Reaching a chosen mean nearest-neighbour distance in SiC (P6_3mc) by adjusting biaxial strain in the (0001) plane

Calculations with PBE in CP2K 2026.2 are used to determine the biaxial strain in the (0001) plane at which the mean nearest-neighbour distance of SiC (P6_3mc) comes to 1.9043 Å, within a tolerance of 0.0004 Å. Runs can be made at 0, +1.2, +2.4 and +3.6 %, but not at values in between or beyond these.

Starting at 0 %, we obtain 1.8926 Å.

The result up to this point is too low. It is known that stretching a crystal usually moves its atoms apart, so the setting has to be shifted accordingly, and with +2.4 % the calculation gives 1.9041 Å.

That is within the tolerance around the target of 1.9043 Å, which brings the search to an end.